Our aim is a volume per atom of 19.70 Å³ for AlP (zinc blende), within 0.04 Å³. The setting to vary is the pressure, and each run is an LDA calculation in CP2K. Runs can be done at 0, 1, 2 and 3 GPa, but not at any setting in between or beyond.

Our starting point is 0 GPa, which gives 20.00 Å³.

The value we have is too high, and we know that pressure lowers the volume per atom. That points us to 1 GPa. This run gives 19.78 Å³.

We are getting closer but are not there yet. A run further on, at 2 GPa, gives 19.57 Å³.

None of the available settings works. The target of 19.70 Å³ falls between the results for the neighbours 1 GPa and 2 GPa, and both miss by more than the tolerance. Of the two, 1 GPa comes closest with 19.78 Å³. A straight line between the results suggests about 1.4 GPa.